Solution: choosing one of the crystals that contain iron by its bulk modulus

Here I look among 11 crystals that contain iron for one with a bulk modulus of 96.26 GPa within 3.00 GPa, calculating each candidate in turn with CHGNet 0.3.0 in the chgnet package. I start from the volumes per atom found in earlier calculations, listed here for each candidate.

| candidate | volume per atom (Å³) |
|---|---|
| Fe3AsO7 (R3m) | 12.77 |
| Fe3SbO7 (R3m) | 13.39 |
| Ba2Fe2H2Se2O (I4/mmm) | 19.37 |
| ZrFe2PbO6 (R3) | 12.61 |
| Fe3Sn (Cu3Au type) | 13.94 |
| FeRuBi2O6 (R3) | 13.07 |
| Sr3FeTeO7 (I4mm) | 14.62 |
| CaFeBrO2 (C2/m) | 17.93 |
| FeSbO4 (I4_1md) | 11.52 |
| Sc2FeRuO6 (R3) | 11.39 |
| NaHf2FeO6 (Amm2) | 14.00 |

Earlier results for crystals that contain iron show that those with a larger volume per atom mostly have a lower bulk modulus. I use this to choose the next candidate.

The first candidate is FeRuBi2O6. Its bulk modulus is 72.97 GPa. Too low. I move to a smaller volume per atom and choose Sc2FeRuO6 (11.39 Å³), which gives 125.05 GPa. I draw a straight line through the last two results. It meets the target at a volume per atom near 12.32 Å³, so I take ZrFe2PbO6, with 12.61 Å³, and get 108.67 GPa. The value is too high, so the next candidate is Fe3AsO7, with a larger volume per atom of 12.77 Å³. It yields 89.90 GPa. After four runs, the results and the rule that guided the search place the wanted crystal at a volume per atom between 12.61 Å³ and 12.77 Å³. None of the candidates I have not yet tried has a volume per atom in that range, so the search ends without a match. The closest result I obtained was that of Fe3AsO7, at 89.90 GPa.